The strain along [100] under uniaxial stress required for a given volume per atom of Al5In2Sb4AsP2 (Cm)

The volume per atom of Al5In2Sb4AsP2 (Cm) depends on the strain along [100] under uniaxial stress. The setting at which it reaches 26.683 Å³, within 0.009 Å³, is located here by calculations with PBEsol in the unnamed plane-wave code. The available settings are restricted to -1, -0.5, 0, +0.5 and +1 %, and no intermediate values can be computed.

The first run, at +0.5 %, gives 26.794 Å³. At this stage the result is too high. It is known that stretching a crystal usually gives it more volume, and the search therefore moves to 0 %, where the value is 26.747 Å³. A straight line through the last two runs reaches the target at about -0.68 %. The nearest available setting is -0.5 %, which gives 26.701 Å³. Although the change moved toward the target, it fell short, so the search proceeds further, to -1 %. The result there is 26.654 Å³. The target of 26.683 Å³ lies between the results for the neighbouring settings -1 % and -0.5 %, but neither result is within the tolerance. The closer of the two is -0.5 %, with 26.701 Å³. A straight line between the two results reaches the target at about -0.69 %.

All runs discussed in this entry are summarised in the table below, in chronological order.

| strain (%) | volume per atom (Å³) |
|---|---|
| 0.5 | 26.794 |
| 0 | 26.747 |
| -0.5 | 26.701 |
| -1 | 26.654 |